Exercise: at which share of Ga replaced by Al does the density of Ga2O3 (C2/m) reach 4.53 g/cm³, within 0.10 g/cm³? We answer this with PBEsol calculations in the unnamed code. Consider only 0, 25, 50, 75 and 100 %, since runs at any other setting are not possible here.

The first run, at 50 %, gives 4.77 g/cm³. The value is above the target, and a single point gives no direction. We therefore try 100 %, which gives 3.59 g/cm³. The target lies between the results at 50 % and 100 %. The next run is therefore at 75 %, between them. It gives 4.20 g/cm³. Result. Between 50 % and 75 % there is no further setting, and the target 4.53 g/cm³ lies between their results. Neither is within the tolerance. The best available choice is 50 %, which gives 4.77 g/cm³. Interpolating linearly, the target corresponds to about 61 %.